Calculations with PBE in VASP were used to determine the pressure at which the minimum direct gap of MgGe2PbN4 (Cm) reaches 1.30 eV, within 0.01 eV. No settings other than 0, 2, 4 and 8 GPa were considered in the calculations.

A first run is made at 0 GPa. It gives 1.41 eV.

A value that was too high was obtained in the first run, which used one of the two extreme settings. The remaining candidates all lay on one side, and 2 GPa was taken next. The result was 1.37 eV.

The last two runs, joined by a straight line, place the target at about 5.5 GPa. At 4 GPa, the nearest setting available, 1.34 eV is obtained.

By a linear estimate from the last two runs, the target lies at about 6.7 GPa. The run is made at the nearest available setting, 8 GPa, and gives 1.30 eV.

The deviation from the target is within the tolerance. The search was therefore closed.